Sought: the biaxial strain in the (100) plane at which ZrHfS4 (P2/m) has a minimum direct gap of 1.694 eV, within 0.007 eV. Calculations with G0W0@PBE in ABINIT. Before these calculations, all structures were relaxed with PBE+D3(BJ). Calculations can be run at -2, -1, 0, +1 and +2 % and at no other settings.

Starting at 0 %, the result is 1.734 eV. Too high, direction unknown from one run. Second run at +1 % gives 1.767 eV. A straight line through the last two runs reaches the target at about −1.2 %. The nearest available setting, −1 %, gives 1.698 eV. The search is complete after three runs, as this result lies within tolerance.